This section describes a search among 11 crystals of space group Pm for a formation energy of -0.40 eV/atom, within a tolerance of 0.05 eV/atom. Each candidate was calculated in turn with PBE+D3 as implemented in SIESTA. Earlier calculations give the volume per atom of every candidate. These values are collected in the table below.

| candidate | volume per atom (Å³) |
|---|---|
| Mg4TeS3 | 25.2 |
| Ga3In5Se5S3 | 27.3 |
| Ga8Te3Se3S2 | 27.1 |
| KNaH2O2 | 13.0 |
| Ga4Sb2AsP | 25.9 |
| RbNaH2O2 | 16.1 |
| CsNaH2O2 | 18.4 |
| Al4SbAs2P | 24.3 |
| Mg8TeSeS6 | 24.5 |
| InBi2SbTe6 | 33.8 |
| In8Te3Se3S2 | 32.2 |

In earlier results for crystals of space group Pm, the volume per atom and the formation energy mostly rise together, so that a larger volume per atom goes with a higher formation energy. We use this to pick candidates.

A first calculation for Ga4Sb2AsP gives -0.25 eV/atom. This is above the target, so we turned to Al4SbAs2P, whose volume per atom of 24.3 Å³ is smaller. Its result is -0.42 eV/atom. This crystal is the one we were looking for, and the search ends here.